Finding a crystal with a given shear modulus among crystals of space group R-3m

Goal: among 11 crystals of space group R-3m, a crystal with a shear modulus of 15.25 GPa (within 3.00 GPa). Each candidate was run singly with SevenNet-0 in SevenNet.

The table below records the mean nearest-neighbour distance of the candidates, taken from earlier calculations.

```
candidate,mean nearest-neighbour distance (Å)
Zr2SN,2.40
Fe2Co3Pd3,2.47
CrMoN2,2.08
AlPd,2.64
Zr3HfS8,2.70
LaAgO2,2.17
LiSbSe2,2.85
Y3AlN4,2.34
Zr3HfO8,2.21
MgAg,2.89
Mg4ZnO5,2.13
```

Previous results for crystals of space group R-3m had shown that the shear modulus was mostly lower where the mean nearest-neighbour distance was larger. This was used to pick candidates.

First candidate: Mg4ZnO5. Its shear modulus came out as 80.74 GPa. Result too high. Moved to a larger mean nearest-neighbour distance with LiSbSe2 (2.85 Å): 16.84 GPa. That matched the target of 15.25 GPa within the tolerance, and the search among crystals stopped here.